Using PBE+D3(BJ) in GPAW, we calculate the formation energy of 11 crystals of space group P3m1 one at a time until one lies within 0.0500 eV/atom of -1.0523 eV/atom. Previous calculations provide the volume per atom of each candidate. The table lists them.

<table>
<tr><th>candidate</th><th>volume per atom (Å³)</th></tr>
<tr><td>TiSnTe2S2</td><td>24.224</td></tr>
<tr><td>GaInSb2</td><td>31.654</td></tr>
<tr><td>Sb2TeSe</td><td>28.803</td></tr>
<tr><td>Ti2Re2SeS7</td><td>17.794</td></tr>
<tr><td>HfTi4Se5S5</td><td>19.892</td></tr>
<tr><td>MoTeS</td><td>20.367</td></tr>
<tr><td>Nb2WMoS8</td><td>17.967</td></tr>
<tr><td>AlGa2InS4</td><td>22.663</td></tr>
<tr><td>Ga2TeSe</td><td>27.110</td></tr>
<tr><td>Hf2TaSe3S3</td><td>21.781</td></tr>
<tr><td>Hf3Ti2Te4Se6</td><td>24.601</td></tr>
</table>

Among crystals of space group P3m1, a larger volume per atom has mostly gone with a higher formation energy in earlier results. The search uses this to choose candidates.

For Ga2TeSe, the first candidate, the calculation gives -0.4159 eV/atom.

The value is too high. MoTeS, with a smaller volume per atom of 20.367 Å³, comes next and gives -0.5912 eV/atom.

Since the value is above the target, the next choice is Nb2WMoS8, whose volume per atom is smaller at 17.967 Å³. The result is -1.0731 eV/atom.

The calculation for Nb2WMoS8 gives -1.0731 eV/atom, which meets the target. In total the search needed three runs.